For 10 crystals that contain tantalum, the question is which one has a formation energy of -0.20 eV/atom within 0.04 eV/atom. Runs use PBE with GPAW 26.7.0, one crystal at a time.

Known mean nearest-neighbour distance of the candidates, from earlier calculations:

| candidate | structure | mean nearest-neighbour distance (Å) |
|---|---|---|
| ScTaMo4 | F-43m | 2.80 |
| TaVMo8Si3Ge3 | C2 | 2.55 |
| TaNb3Co12 | P4/mmm | 2.57 |
| Ta2Nb4AsP5 | Cm | 2.55 |
| TaN | P-62m | 2.09 |
| Ta2NbGe6 | C222 | 2.68 |
| Ta2NbVSi2 | P3m1 | 2.53 |
| Ta5NbC6 | P-3m1 | 2.24 |
| TaAl2Ni | Heusler | 2.68 |
| TaCo2 | cubic Laves | 2.52 |

Among crystals that contain tantalum, a larger mean nearest-neighbour distance has mostly gone with a higher formation energy in earlier results. The choice of the next candidate relies on this, within crystals that contain tantalum only.

Starting with Ta5NbC6, the calculated formation energy is -0.65 eV/atom.

This is too low, so a crystal with a larger mean nearest-neighbour distance is next: Ta2NbVSi2, with 2.53 Å. It gives 0.02 eV/atom.

The next candidate, TaCo2, has a smaller mean nearest-neighbour distance of 2.52 Å and gives -0.22 eV/atom.

The search stops here, since this crystal meets the target. Total: three runs.